Target: a lattice parameter a of 4.75 Å, within 0.01 Å, for BaCuTe2 (P4/nmm). Setting varied: share of Ba replaced by Pb. Method: PBEsol in the unnamed code. The accessible settings are limited to 0, 25, 50, 75 and 100 %.

At 100 %, the first run yields 4.68 Å. An extreme setting was tried first and returned a value below the target. The search continues on the one side left, with 75 %, which gives 4.72 Å. Drawing a straight line through the last two points puts the target near 56 %. At 50 %, the nearest available setting, the value is 4.75 Å. This matches the target within the tolerance. The search ends here, after three runs.